Among 14 crystals that contain carbon, one is sought whose bulk modulus lies within 6.0 GPa of 108.9 GPa. Candidates are calculated one after the other, using PET-OMat-S in UPET.

For each candidate, the formation energy is known from earlier calculations. The values follow.

```
candidate   structure  formation energy (eV/atom)
Zr7HfC3N5          Cm                       −1.53
Si4GePb2C5         Cm                        0.52
HfTaNb2C4         R3m                       −0.70
ZrHf2C2N         C2/m                       −1.32
Si5C            I-4m2                        0.21
Fe6RuOsC8          R3                        0.54
LaZn3C2        P6/mmm                        0.65
Hf3C2N         I4/mmm                       −1.33
ZrTi6C2N5          Cm                       −1.53
LaNbC2           R-3m                       −0.15
ErHfC4           Pmmm                        0.28
GePb3C2         I-4m2                        1.13
TaV2SiC2         P3m1                       −0.55
GdB3C3            R3m                       −0.12
```

Within crystals that contain carbon, the bulk modulus is mostly lower where the formation energy is higher. Earlier results show this trend. It guides which candidate comes next.

The search starts with Hf3C2N. The result is 245.1 GPa. This is too high. A crystal with a higher formation energy is next: Si4GePb2C5, with 0.52 eV/atom. It gives 129.5 GPa. Linear estimate from the last two results: formation energy of about 0.85 eV/atom. Nearest remaining candidate: LaZn3C2, at 0.65 eV/atom. Result: 109.3 GPa. The search ends with this crystal, after three runs. Its result is within the tolerance.